Which of 13 crystals of space group R3m that contain silver has an elastic constant C13 of 80.02 GPa, to within 4.00 GPa? To answer this, the elastic constant C13 is calculated for one candidate at a time, with PET-OMAD-S in UPET 0.3.1.

For each candidate, the formation energy is already known from previous calculations. These values are collected below.

| candidate | formation energy (eV/atom) |
|---|---|
| ScAgSeS | -1.14 |
| AgInTe2 | -0.16 |
| Ag4HgRh2Si | 0.00 |
| AgPtIr3 | 0.15 |
| AlCuAg | -0.05 |
| SrAg4SbAs | -0.31 |
| AgBS2 | -0.01 |
| AgPtRu3 | 0.23 |
| Li4Ag2PbBi | -0.32 |
| ZrAgTeSe | -0.61 |
| AgAuSn | 0.05 |
| AgSbSeS | -0.18 |
| AgSbTeSe | -0.13 |

The choice is guided by earlier results for crystals of space group R3m that contain silver, in which those with a higher formation energy mostly have a higher elastic constant C13 as well.

The search begins with AgSbTeSe, for which the calculation gives 50.75 GPa. That is too low, so the next candidate is a crystal with a higher formation energy: AgPtIr3, whose formation energy is 0.15 eV/atom. It gives 154.87 GPa. From the last two results, a straight line suggests a formation energy of about -0.05 eV/atom. The remaining candidate closest to this is AlCuAg (-0.05 eV/atom), giving 82.74 GPa. This crystal meets the requirement, and the search is complete.